Setting the mean nearest-neighbour distance of SrS (rock salt) by adjusting the share of Sr replaced by Ba

Problem: find the share of Sr replaced by Ba for which the mean nearest-neighbour distance of SrS (rock salt) is 3.1696 Å, within 0.0090 Å. Method: calculations with PET-MAD-S 1.6, carried out in UPET 0.3.1. Runs are possible at 0, 25, 75 and 100 % and at no other setting.

At 0 %, the first calculation gives 3.0240 Å. Next comes 25 %, which gives 3.0772 Å. It is chosen because the first run, made at the extreme setting, gave a value that was too low, so only settings on the opposite side are left to try. A straight line through the last two runs reaches the target at about 68 %. The nearest available setting is 75 %, which gives 3.1693 Å. So 75 % is the setting we were looking for: it gives 3.1693 Å, which meets the target, and it took three runs to get there.